Which of 8 crystals of space group I-42m has a band gap of 0.91 eV, within 0.10 eV? We calculate the band gap one candidate at a time with LDA in VASP. All structures had been relaxed with PBEsol prior to these calculations. The following table gives the known mean atomic mass of every candidate.

| candidate | mean atomic mass (u) |
|---|---|
| Ba6SiSnO10 | 62.82 |
| ZrHf3O8 | 62.89 |
| Hf3SnS8 | 75.89 |
| ZrHf3Se8 | 104.87 |
| NaLaTi2O6 | 35.36 |
| ZrHf3S8 | 73.60 |
| NaLaHf2O6 | 61.49 |
| LaYAl2O6 | 37.78 |

Prior data on crystals of space group I-42m link a higher mean atomic mass with a smaller band gap in most cases. This relation directs the search. The first candidate is ZrHf3Se8, with a band gap of 0.51 eV. Too low: the next candidate needs a lower mean atomic mass. Hf3SnS8, at 75.89 u, yields 0.93 eV. After two runs, this crystal is identified as the one sought.